## Finding the pressure at which Ca2TaAlO6 (I4/m) reaches a wanted minimum direct gap

For Ca2TaAlO6 (I4/m), we ask which pressure gives a minimum direct gap of 6.24 eV, with a tolerance of 0.01 eV, and answer it with HSE06@PBE runs in GPAW. The crystal structures were relaxed beforehand with LDA. Runs can be performed at 0, 4, 8, 12 and 16 GPa, but not at any intermediate setting.

The first calculation, at 0 GPa, yields 6.03 eV. Starting from an extreme setting, the first result came out too low. This leaves the settings on one side only, and the next run, with 8 GPa, yields 6.15 eV. Not far enough yet. Continuing to 16 GPa gives 6.24 eV. That result meets the target of 6.24 eV within the tolerance, and we stop after three runs.